Using PET-OMat-S in UPET, we calculate the volume per atom of 14 crystals that contain yttrium one by one until one reaches 11.4 Å³ within 0.6 Å³. For every candidate, we know the mean atomic mass in advance, as the table shows.

```
candidate          mean atomic mass (u)
YZnFeO4 (R3m)                        39
YNiO3 (Pnma)                         39
CaY2Te2Se2 (P2/m)                    90
YSc2GaN4 (Imm2)                      38
YPt4B (P6/mmm)                      147
YScPt2Bi2 (P-4m2)                   157
Y2CdS4 (spinel)                      60
YAg3B (Pm-3m)                        85
Y3Pd4 (R-3)                          99
YIrC2 (Amm2)                         76
YGa2 (P6/mmm)                        76
Y2AlRe2Sb (Amm2)                    116
Y3Sc2AlN6 (P2/m)                     39
YScAl2N4 (P4/mmm)                    30
```

The search draws on earlier results for crystals that contain yttrium, in which the volume per atom is mostly larger where the mean atomic mass is higher.

For YPt4B, the first candidate, we obtain a volume per atom of 16.4 Å³. Since the value lies above the target, we choose a lower mean atomic mass and calculate Y2AlRe2Sb (116 u), which gives 21.3 Å³. Contrary to the rule of thumb, Y2AlRe2Sb takes the value further from the target. The mean atomic mass alone does not decide the outcome, and we continue. Since the value lies above the target, we choose a lower mean atomic mass and calculate Y2CdS4 (60 u), which gives 25.7 Å³. With Y2CdS4, the value moves away from the target despite the rule of thumb. The mean atomic mass is thus not the only factor, and we go on. Since the value lies above the target, we choose a lower mean atomic mass and calculate YScAl2N4 (30 u), which gives 11.3 Å³. The search therefore ends with this crystal after four runs.